Search over share of Pd replaced by Ir for the density of Pd (fcc)

The share of Pd replaced by Ir giving Pd (fcc) a density of 20.22 g/cm³ (within 0.50 g/cm³) is sought. Each run uses LDA in SIESTA 5.4.2. Runs are available only at 0, 25, 50, 75 and 100 %.

Start at 50 %. Result: 17.86 g/cm³. Low by more than the tolerance. Second point at 0 %: 12.55 g/cm³. Estimate by straight line: 72 %. Next run at 75 %: 20.42 g/cm³. At 75 %: 20.42 g/cm³. Meets 20.22 g/cm³. Search closed after three runs.